The aim is to find the biaxial strain in the (0001) plane at which Y2Ge2Te5 (P-3m1) has a minimum direct gap of 0.77 eV, within 0.01 eV. Method: PBE in VASP. Atomic positions and cells were first relaxed with rVV10. Calculations can be done at -1.5, -0.75, 0, +0.75 and +1.5 % and at no other setting.

First run: 0 %, result 0.91 eV. The value is above the target. With one run the direction is unknown, so a second run follows at -0.75 %. It gives 0.97 eV.

A linear estimate from the last two runs puts the target near +1.75 %. The closest setting, +1.5 %, gives 0.76 eV. This is within the tolerance of the target, so the search ends.